**Finding the share of Hf replaced by Ti that gives HfN (rock salt) the desired volume per atom**

Calculations with PBEsol in the unnamed plane-wave code were used to determine at which share of Hf replaced by Ti the volume per atom of HfN (rock salt) comes to 9.9 Å³, within 0.1 Å³. Runs are available at 0, 25, 50, 75 and 100 % and at no other settings, which means the setting in question can only be one of these.

The first run, at 50 %, gives 10.5 Å³. This is too high, and since one run alone does not show which way to go, a second run is made at 25 %, giving 11.0 Å³.

From a straight line through the last two runs, the target should be reached at about 80 %. The next run is therefore made at 75 %, the nearest setting available, and gives 9.9 Å³. The result is within the tolerance of the target, which concludes the search.